## Locating the pressure at which GaP (wurtzite) reaches a set lattice parameter c

We search for the pressure that brings the lattice parameter c of GaP (wurtzite) to 6.2923 Å, allowing 0.0020 Å, using PBEsol in VASP 6.6.1. The setting can take the values 0, 0.5, 1, 1.5 and 2 GPa, and runs at intermediate settings are not possible.

We start at 0 GPa and obtain 6.3156 Å. Setting 0.5 GPa is tried next and gives 6.3038 Å. The choice follows from the last result being too high, since pressure usually shortens the lattice parameters. A linear estimate from the last two runs puts the target near 0.99 GPa. We run at 1 GPa, the closest available setting, and obtain 6.2925 Å. The result is close enough to 6.2923 Å, and no further runs are needed.